The aim was to find the share of Cs replaced by Rb that brings the volume per atom of CsF (rock salt) to 25.31 Å³, within 0.20 Å³. I calculated it with PET-OMAD-S in UPET. Only the settings 0, 25, 50, 75 and 100 % are open to calculation here.

At 100 %, the first run gives 22.10 Å³. The first run was at an extreme setting and gave a value that was too low. Only settings on one side of it remain, so I continued with 75 %, which gives 23.30 Å³. Drawing a straight line through the last two points puts the target at about 33 %. At 25 %, the closest available setting, the result is 25.38 Å³. This is within the tolerance, so I ended the search here.

The runs described above are listed below in chronological order.

| share replaced (%) | volume per atom (Å³) |
|---|---|
| 100 | 22.10 |
| 75 | 23.30 |
| 25 | 25.38 |